## Searching crystals of four elements for a target minimum direct gap

The question is which of 10 crystals of four elements has a minimum direct gap of 2.12 eV. A tolerance of 0.10 eV is allowed. Each candidate is calculated one at a time with HSE06@PBE in GPAW 26.7.0. Before these calculations, the structures had been relaxed with PBE.

Below, each candidate appears with its known mean atomic mass.

```
candidate    structure  mean atomic mass (u)
Ba2TaAlO6       P4/mmm                 57.86
Cd3Pb2TeSe4         Cm                119.51
SrY2SnO6           R32                 48.01
KNaNb2O6           R3m                 34.39
Mg2Zn2TeSe3         Cm                 67.99
MgHfAl2O6         Imm2                 35.28
Ca2TaSbO6         I4/m                 47.89
NaBiSeS            R3m                 85.75
RbTlSnF6          P3m1                 58.06
Na3SrYSe4        P-43m                 62.38
```

Earlier results for crystals of four elements show a pattern. Those with a higher mean atomic mass mostly have a smaller minimum direct gap. This guides the choice. First candidate: Mg2Zn2TeSe3, with a minimum direct gap of 2.24 eV. This is too high. So a crystal with a higher mean atomic mass comes next. That is NaBiSeS, with a mean atomic mass of 85.75 u. It gives 2.06 eV. The result meets 2.12 eV. So this crystal is the answer.